The question is which pressure gives K3AuO (Pm-3m) a minimum direct gap of 0.468 eV, within 0.010 eV. It was answered by calculations with PBEsol in VASP 6.6.1. Bear in mind that we can only look at 0, 1.5, 3 and 4.5 GPa, since those are the settings for which runs can be done here.

Starting from 0 GPa, the first result is 0.536 eV.
The first run sat at one end of the available settings and its value came out too high. That leaves only the settings on one side, so the next run uses 3 GPa, which gives 0.403 eV.
A straight-line estimate through the last two runs lands at about 1.5 GPa. Since 1.5 GPa is the nearest available setting, that was run next, giving 0.468 eV.
That is close enough to the target of 0.468 eV, and the search ends.